Which of these 10 crystals of three elements has a formation energy of −2.949 eV/atom, within 0.050 eV/atom? To find out, we calculate the formation energy candidate by candidate, with PBEsol+D3(BJ) in SIESTA 5.4.2. From earlier calculations, the volume per atom of each candidate is already known. The values are listed below.

\begin{tabular}{lrr}
\hline
candidate & structure & volume per atom (Å³) \\
\hline
Al2InN3 & Cm & 11.9 \\
GaCuTe2 & I-42d & 26.3 \\
MgBeSe2 & P6\_3mc & 20.8 \\
Al3GaO6 & R3 & 8.8 \\
MgPbP2 & I-42d & 25.9 \\
SiSn3C4 & P-43m & 14.3 \\
MgHgTe2 & I-42d & 33.1 \\
Al5SbAs4 & R3m & 23.9 \\
MgIn2S4 & spinel & 22.1 \\
Ga3AlAs4 & P-43m & 22.6 \\
\hline
\end{tabular}

The choice is guided by what earlier results show for crystals of three elements. Within this group, a larger volume per atom mostly comes with a higher formation energy.

1. The first candidate is MgIn2S4, and its formation energy comes out as −0.983 eV/atom.
2. We are above the target, and a crystal with a smaller volume per atom comes next: Al3GaO6, at 8.8 Å³. Its result is −2.976 eV/atom.

This is close enough to the target, so we have found the crystal in question.